### Matching a required change in volume per atom across oxygen-doped crystals

To determine which of 14 oxygen-doped crystals has a change in volume per atom of 1.475 % (tolerance 0.070 %), successive PBE calculations were performed in the unnamed plane-wave code, one candidate at a time.

Earlier calculations provide the distance to the site's neighbours of each candidate. These are collected in the following table.

| candidate | crystal structure | defect | mean distance to neighbours (Å) |
|---|---|---|---|
| HfGe5N8 | Pm | O-doped, cell of 28 atoms | 1.9616 |
| Si3N4 | P31c | O-doped, cell of 28 atoms | 1.9212 |
| Hf3Ti2N5 | C2/m | O-doped, cell of 30 atoms | 2.3080 |
| Ga5InN6 | P3m1 | O-doped, cell of 36 atoms | 2.0759 |
| Si2GeN4 | Imma | O-doped, cell of 28 atoms | 2.0407 |
| HfN | rock salt | O-doped, cell of 32 atoms | 2.3772 |
| CrMo7N8 | Cm | O-doped, cell of 32 atoms | 2.2727 |
| TaWN2 | Pmm2 | O-doped, cell of 24 atoms | 2.2689 |
| YSc4InN6 | C2 | O-doped, cell of 36 atoms | 2.3632 |
| Sc4In3N7 | C2/m | O-doped, cell of 28 atoms | 2.3537 |
| La2PN | R-3m | O-doped, +1% biaxial strain in the (0001) plane, cell of 28 atoms | 2.7754 |
| Hf3CN2 | C2/c | O-doped, cell of 36 atoms | 2.3717 |
| In2AsN | R3m | O-doped, −2% biaxial strain in the (0001) plane, cell of 28 atoms | 2.3397 |
| YSc3InN5 | R3m | O-doped, cell of 40 atoms | 2.3343 |

In previous work on oxygen-doped crystals, crystals with a larger distance to the site's neighbours were found for the most part to have a smaller change in volume per atom. This observation informed the order in which candidates were examined.

The first candidate, O-doped Si2GeN4, gave a change in volume per atom of 1.123 %. With the result below the target, the search moved to O-doped Si3N4, whose distance to the site's neighbours is smaller at 1.9212 Å, and obtained 1.405 %. This crystal thus satisfies the target of 1.475 % and concludes the search.